# Screening aluminium-doped crystals for a target value of the maximum gap near the Fermi level

Using PBE in the unnamed plane-wave code, the maximum gap near the Fermi level is calculated for one candidate after another, in order to find which of 8 aluminium-doped crystals reaches 3.7 eV within 0.1 eV.

The distance to the site's neighbours of each candidate is known from earlier calculations and is listed below.

| candidate | crystal structure | defect | mean distance to neighbours (Å) |
|---|---|---|---|
| ZnCdGeSnO6 | R3 | Al-doped, cell of 40 atoms | 1.952 |
| TiSiO4 | P2 | Al-doped, cell of 36 atoms | 1.756 |
| GeS | – | Al-doped, sheet, cell of 32 atoms | 2.361 |
| HfSiC2 | P3m1 | Al-doped, cell of 32 atoms | 2.066 |
| SiO2 | P4_2/mnm | Al-doped, cell of 24 atoms | 1.873 |
| Na2CO3 | C2/m | Al-doped, cell of 48 atoms | 1.689 |
| Li2GeO3 | Cmc2_1 | Al-doped, cell of 36 atoms | 1.776 |
| Si3GeO8 | Cmmm | Al-doped, cell of 48 atoms | 1.887 |

The choice is guided by earlier results for aluminium-doped crystals: where the distance to the site's neighbours is larger, the maximum gap near the Fermi level mostly takes a smaller value. Starting with Al-doped HfSiC2, the calculated maximum gap near the Fermi level is 0.9 eV. Since the value is too low, a candidate with a smaller distance to the site's neighbours is chosen, namely Al-doped TiSiO4 (1.756 Å). The calculation gives 3.7 eV. The search is thus complete: this crystal meets the requirement within the tolerance.